The task is to find, among 13 crystals that contain lithium, one whose effective electron mass equals 2.416 mₑ within 0.090 mₑ. Calculations with PBE+D3(BJ) in VASP are done one candidate at a time.

Each candidate's minimum direct gap is available from earlier calculations. These values appear in the table that follows.

```
candidate          minimum direct gap (eV)
LiBiO2 (P4mm)                         1.67
LiPO3 (R3m)                           3.34
Li2H2SeO (Pm)                         2.59
LiInNF (R3m)                          0.90
LiGaBr4 (Cmmm)                        1.12
LiBH8O7 (P-1)                         4.05
LiScH2F2 (R3m)                        3.08
LiNbSb2O6 (P4mm)                      1.13
LiAuO (Fddd)                          0.52
Li2P3 (C2/m)                          0.84
LiBiBr2Cl2 (Cmmm)                     2.91
LiPNF (R3m)                           2.17
LiAuICl (Pmm2)                        1.30
```

Earlier results suggest a rule that holds for crystals that contain lithium. Where the minimum direct gap is larger, the effective electron mass is mostly larger as well. We follow this rule in choosing candidates. A first calculation, for LiBiO2, gives an effective electron mass of 0.608 mₑ. The result lies below the target. We therefore turn to a crystal with a larger minimum direct gap: LiPO3, at 3.34 eV. Its value is 0.708 mₑ. This is too low. The next candidate should have a larger minimum direct gap. We take LiBH8O7, with a minimum direct gap of 4.05 eV. It gives 2.362 mₑ. The search is complete after three runs. This is the crystal sought.